We sought the biaxial strain in the (001) plane at which the in-plane stress of CoNi2RuSi8 (P4mm) reaches 0.784 GPa, within 0.200 GPa, using PBE calculations in VASP 6.6.1. Within this study, runs can be made at -1, -0.5, +0.5 and +1 % and at no other setting.

A first calculation at −1 % results in −1.784 GPa. At this stage the result was too low. It is known that more stretching needs more tensile stress, so +0.5 % was chosen next, giving 0.797 GPa. Since this result is within the tolerance, no further runs were needed. In total, the search took two runs.